**Tuning the volume per atom of Al5GaN6 (P3m1) through the strain along [0001] under uniaxial stress**

Here the task is to find which strain along [0001] under uniaxial stress gives Al5GaN6 (P3m1) a volume per atom of 10.48 Å³, within 0.02 Å³, and LDA calculations in CP2K do the work. Now, runs can be done at -2.4, -1.2, 0, +1.2 and +2.4 %, but not at any other setting.

Beginning at 0 %, the result is 10.33 Å³. The value so far is too low, and since stretching a crystal usually gives it more volume, the next setting to try is +1.2 %, which gives 10.41 Å³. From the last two runs, a straight line suggests about +2.3 %. So +2.4 % is next, being the nearest we have, and it comes out at 10.49 Å³. So we have hit the target of 10.48 Å³ within the tolerance, and it took three runs in total.